**A search among crystals of space group I-4m2 for a given density**

This search looks among 11 crystals of space group I-4m2 for one with a density of 5.135 g/cm³, within 0.100 g/cm³. Candidates are calculated one by one with PBE in GPAW.

All candidates have a known mean atomic mass. The table gives these values.

```
candidate,mean atomic mass (u)
GeBi2Te2S2,115.70
Hf2Ge3Sn,115.60
MnS,43.50
MgCuAsCl,49.56
ZnHg2Te3,141.56
Al2GaSbAs2,65.88
RbZn2AsS,64.64
ZnCd2Te2Se,104.06
Sc2GeTe2Se2,82.24
HfNiRuSi2,78.88
Al2GaN3,27.62
```

Among crystals of space group I-4m2, a higher mean atomic mass mostly goes with a higher density. This follows from earlier results and guides the search.

1. We start with ZnHg2Te3, which gives 6.902 g/cm³.
2. Since the value is too high, we move to a lower mean atomic mass. The candidate is Hf2Ge3Sn (115.60 u), which gives 6.572 g/cm³.
3. Too high. A crystal with a lower mean atomic mass is next. Sc2GeTe2Se2 has 82.24 u and gives 5.185 g/cm³.

The result is close enough to the target of 5.135 g/cm³. This crystal is the answer, found after three runs.